Tuning the basal-plane Drude plasma energy of Ta (bcc) through the biaxial strain in the (001) plane

The aim of this part of the work was to locate the biaxial strain in the (001) plane for which the basal-plane Drude plasma energy of Ta (bcc) equals 9.21 eV within a tolerance of 0.02 eV. The calculations were carried out with PBE in FLEUR. Structural relaxation had been carried out separately with PBEsol before the properties were computed. Since runs are possible only at -1, -0.5, +0.5 and +1 %, the answer is restricted to these values.

At +1 %, the initial run gives 8.89 eV. With the first run at the edge of the range giving too low a value, the search could continue in one direction only, and the run at -0.5 % then gave 9.16 eV. From a linear estimate through the previous two runs, the target should lie at about -0.78 %. The closest setting that can be used is -1 %, and it gives 9.22 eV. The result is thus within the tolerance, and the search concluded after three runs in total.